Finding the right biaxial strain in the (001) plane for a target volume per atom in SiGeSn (C2/m)

Using LDA in CP2K, I looked for the biaxial strain in the (001) plane at which the volume per atom of SiGeSn (C2/m) equals 24.42 Å³ to within 0.02 Å³. The settings available to me were limited to -0.5, 0, +0.5 and +1 %.

At 0 %, the result is 24.24 Å³.
So far the value was too low. It is well established that stretching a crystal usually gives it more volume, so the next setting to try was +0.5 %, and it gave 24.41 Å³.
This is within the tolerance, so the search is over.